## Identifying which of the crystals of four elements meets a set density

Among 13 crystals of four elements, a crystal with a density of 3.94 g/cm³, within 0.20 g/cm³, was sought. Candidates were calculated one after another using PET-OMAD-S in UPET 0.3.1.

For each candidate, the mean atomic mass was known beforehand:

| candidate | mean atomic mass (u) |
|---|---|
| Si4GeCN8 (R3m) | 22 |
| AlIn2SbN2 (P3m1) | 68 |
| K2AlInTe4 (I-42m) | 91 |
| HgPbTeS (P4/mmm) | 142 |
| FePdAs2Se2 (P2_1) | 78 |
| Ti2SnPb3O9 (P4mm) | 65 |
| NbVCO (R3m) | 43 |
| Sr2ZrTiO6 (P4/mmm) | 41 |
| NaLiSc2Te4 (P4/mmm) | 79 |
| Na2LiInP2 (P-4m2) | 38 |
| Zn3Ag3AsP2 (P-6) | 73 |
| MgCdSn2O6 (Pmn2_1) | 47 |
| NbW2CN2 (P-6m2) | 83 |

The choice was guided by earlier results for crystals of four elements: in most of them, a higher mean atomic mass came with a higher density.

For the first candidate, Zn3Ag3AsP2, the calculated density was 7.27 g/cm³. To bring the value down toward the target, Na2LiInP2 was taken next for its lower mean atomic mass of 38 u. The result was 3.13 g/cm³. The result was below the target, so the next candidate had a higher mean atomic mass. This was MgCdSn2O6 (47 u), which gave 6.73 g/cm³. A straight line through the last two results gave about 40 u for the mean atomic mass at the target. The candidate left closest to this was Sr2ZrTiO6, at 41 u, and it gave 5.25 g/cm³. The search ended without a match. Based on the results so far and the rule that guided the search, the wanted crystal was expected to have a mean atomic mass between 38 u and 41 u, but none of the untried candidates fell in that range. The closest result was that of Na2LiInP2, at 3.13 g/cm³.